Worked exercise: finding the pressure that gives Zr2HfTiO8 (P-4m2) a chosen lattice parameter a

Problem: at which pressure does the lattice parameter a of Zr2HfTiO8 (P-4m2) reach 3.54 Å, within 0.01 Å? We answer this with calculations using PET-MAD-S 1.6 in UPET. Only the settings 0, 4, 8 and 16 GPa are available for the calculations.

The first run is at 8 GPa. It gives 3.51 Å. We have a value that is too low. It is known that pressure usually shortens the lattice parameters. That points the search toward 4 GPa. With 4 GPa we obtain 3.52 Å. From the last two points, a straight line predicts the target at roughly -4.0 GPa. We choose 0 GPa, which is closest. The result is 3.54 Å. This is within the tolerance. The search ends here.

Here are all the runs in a single table. The rows follow the sequence of the work.

| pressure (GPa) | a (Å) |
|---|---|
| 8 | 3.51 |
| 4 | 3.52 |
| 0 | 3.54 |